The goal is a crystal with a defect formation energy of 1.736 eV, within 0.070 eV. The candidates are 8 germanium vacancies. We compute them one after another with SevenNet-0 in SevenNet 0.13.0. For each candidate, the maximum shift of a host atom is known from previous calculations. These values are shown below.

```
candidate   crystal structure                                       defect  max. shift of a host atom (Å)
SiGeSn2                   R3m                 Ge vacancy, cell of 27 atoms                           2.26
Ge3Sn                  P6_3mc  Ge vacancy (next to 4 Ge), cell of 31 atoms                           2.08
Si7Ge5                     Cm   Ge vacancy (site 2 of 5), cell of 23 atoms                           0.32
SiGe7                    Amm2   Ge vacancy (site 1 of 5), cell of 31 atoms                           0.38
ZnGeO3                    R-3                 Ge vacancy, cell of 39 atoms                           0.36
Ge9Sn                     R3m   Ge vacancy (site 7 of 9), cell of 29 atoms                           0.41
Si7Ge3                   Imm2   Ge vacancy (site 1 of 2), cell of 29 atoms                           0.30
NiPd2RuGe2              P-4m2                 Ge vacancy, cell of 23 atoms                           0.15
```

Among germanium vacancies, those with a larger maximum shift of a host atom mostly have a lower defect formation energy, according to earlier results. The search uses this trend.

The Ge vacancy in Si7Ge5 is calculated first. The result is 2.075 eV. The result is too high. We therefore pick a crystal with a larger maximum shift of a host atom: the Ge vacancy in SiGe7, at 0.38 Å. It gives 1.694 eV. This crystal is therefore the one sought, and the search ends.